The question was at which pressure the maximum zone-centre phonon frequency without LO shift of Si3SnC4 (P-43m) would reach 797.01 cm⁻¹, within 2.00 cm⁻¹, and we answered it with PBEsol calculations in VASP 6.6.1. Only the settings 0, 4, 8 and 12 GPa are admissible for the calculations.

At 0 GPa, the starting point, the calculation gave 781.94 cm⁻¹. That first run, at the outermost setting, gave a value that was too low. Nothing lay past it, so we went the other way to 4 GPa, and the result was 798.35 cm⁻¹. That fell inside the tolerance, and we were done after two runs. Between the runs, an interpolation put exactly 797.01 cm⁻¹ at roughly 3.67 GPa.